Our goal is a formation energy of -0.77 eV/atom, within 0.09 eV/atom, among 10 crystals of three elements. We run PBE in SIESTA on one candidate at a time. The table below lists the mean nearest-neighbour distance of each candidate, taken from earlier calculations.

\begin{tabular}{lrr}
\hline
candidate & structure & mean nearest-neighbour distance (Å) \\
\hline
Ru4Ge3Sn & R3 & 2.528 \\
Mg2TeS & P3m1 & 2.576 \\
TiInO3 & cubic perovskite & 2.123 \\
AlHO2 & Pnma & 1.377 \\
RbNiCl3 & P6\_3/mmc & 2.621 \\
Zr2HfN4 & I-42d & 2.066 \\
SiGe2Sn & R3m & 2.508 \\
YSc4N5 & I4/mmm & 2.232 \\
YAuSn & P6\_3mc & 2.890 \\
Mn2ZnCd & P4/mmm & 2.709 \\
\hline
\end{tabular}

The choice is guided by what earlier results show for crystals of three elements: where the mean nearest-neighbour distance is larger, the formation energy is mostly higher as well.

First we calculate TiInO3 and get -2.16 eV/atom. The value is below the target, so we go to a larger mean nearest-neighbour distance. YAuSn, with 2.890 Å, gives -0.81 eV/atom. This is the crystal we were looking for, so the search stops here.